At which share of Br replaced by I does the formation energy of Cs2Pb2Br3Cl3 (Pmmm) reach −1.45 eV/atom, within 0.01 eV/atom? Runs with LDA in the unnamed code answer this. The available settings are 0, 33.3, 66.7 and 100 %. No other setting can be run.

A first run at 66.7 % yields −1.49 eV/atom.

That is too low, and one run does not show which way to go, so a second run follows at 100 %. It gives −1.45 eV/atom.

That result is within the tolerance, and the search stops after two runs.